Which of these 9 films that contain niobium reaches a density of states near the Fermi level of 0.74 states/eV per atom, to within 0.02 states/eV per atom? To find out, we run PBEsol calculations in the unnamed code, one crystal after another.

From earlier calculations, the mean nearest-neighbour distance of every candidate is already known:

```
candidate        crystal structure                    film  mean nearest-neighbour distance (Å)
TiTaNb2C4(110)                P4mm                  11.1 Å                               2.1324
Nb8Ru(101)                       –  9 Å, Nb at the surface                               2.6406
Nb3S4(0001)                 P6_3/m                   6.7 Å                               2.3835
Nb2Al3Ni(10-10)           P6_3/mmc                   4.4 Å                               2.4908
Nb2SbC(11-20)             P6_3/mmc                   8.3 Å                               2.3106
NbS(11-20)               NiAs type                   9.8 Å                               2.4360
NbW2SiGe5(010)                  Cm                   7.0 Å                               2.5915
NbB(001)                      Cmcm                   4.7 Å                               2.0559
Nb4CN(010)                  P2_1/m                   4.7 Å                               2.0688
```

The search draws on a trend seen in earlier results for films that contain niobium: a larger mean nearest-neighbour distance mostly comes with a higher density of states near the Fermi level.

To begin, we calculate Nb8Ru(101) and obtain 1.02 states/eV per atom. Above target. Going to a smaller mean nearest-neighbour distance, we calculate Nb3S4(0001) (2.3835 Å) and get 0.53 states/eV per atom. A linear estimate from the last two results points to a mean nearest-neighbour distance of roughly 2.4937 Å. We take Nb2Al3Ni(10-10), at 2.4908 Å the nearest one left, and obtain 0.93 states/eV per atom. A straight line through the last two results puts the target at a mean nearest-neighbour distance of about 2.4398 Å. Of the candidates left, NbS(11-20) comes nearest with 2.4360 Å, and it gives 0.75 states/eV per atom. The result of 0.75 states/eV per atom for NbS(11-20) is within tolerance, and the search ends here after four runs.